## Screening crystals that contain tungsten by their minimum direct gap

Calculations with LDA in GPAW 26.7.0 are used to identify which of 12 crystals that contain tungsten reaches a minimum direct gap of 1.55 eV, within 0.02 eV, by taking the candidates one at a time. Before these calculations, the crystal structures had been relaxed with a different method, namely r2SCAN+D3(BJ).

The following table gives the known mean atomic mass of each candidate.

```
candidate,structure,mean atomic mass (u)
W2Se3S,Pmc2_1,106.1
WTeSe,P6_3mc,130.1
W2Se3S,Cm,106.1
WMoSeS3,Cm,75.8
WTeS,P6_3mc,114.5
WMoSe3S,P2_1/m,91.5
W2SeS3,Pm,90.5
WMoSe4,Cm,99.3
WMoTe4,Cm,131.7
W4Se5S3,P3m1,102.2
WSe2,P6_3/mmc,113.9
WMoS4,Cm,68.0
```

The choice of candidates is guided by what earlier results show for crystals that contain tungsten, namely that those with a higher mean atomic mass mostly have a smaller minimum direct gap. Taking W2Se3S (Pmc2_1) first, we obtain 1.25 eV. Being below the target, the result points toward a lower mean atomic mass, so we calculate WMoSeS3 (75.8 u) and find 1.56 eV. Because this result meets the target of 1.55 eV within the tolerance, this crystal is the one the search was after.